The aim is to find the biaxial strain in the (0001) plane at which ZnSiSbAs (R3m) has a Fermi velocity of 4.384 ×10⁵ m/s to within 0.007 ×10⁵ m/s. Each run is a PBE calculation in VASP 6.6.1. Calculations are available only at -1, -0.5, 0, +0.5 and +1 %.

At 0 %, the first calculation yields 4.315 ×10⁵ m/s.

The value is below the target. To see the direction of change, the next run is at +1 %, which gives 4.251 ×10⁵ m/s.

By a linear estimate, the target lies at about −1.08 %. The next run uses −1 %, the nearest available, and gives 4.389 ×10⁵ m/s.

This is within the tolerance, so the search ends after three runs.